**Finding the biaxial strain in the (110) plane that gives NbP (I4_1md) a chosen maximum zone-centre phonon frequency without LO shift**

This section determines the biaxial strain in the (110) plane that brings the maximum zone-centre phonon frequency without LO shift of NbP (I4_1md) to 433 cm⁻¹ within 2 cm⁻¹. The calculations use PBEsol in VASP 6.6.1. We can run the calculation only at -3, -2, -1 and 0 %.

We begin at -1 % and obtain 398 cm⁻¹. We are below the target but cannot yet tell which way to move, so we calculate at 0 % as well. This gives 391 cm⁻¹. The last step goes the wrong way, so we turn to -3 %, on the other side. It gives 433 cm⁻¹. This meets the target 433 cm⁻¹ within the tolerance and ends the search after three runs.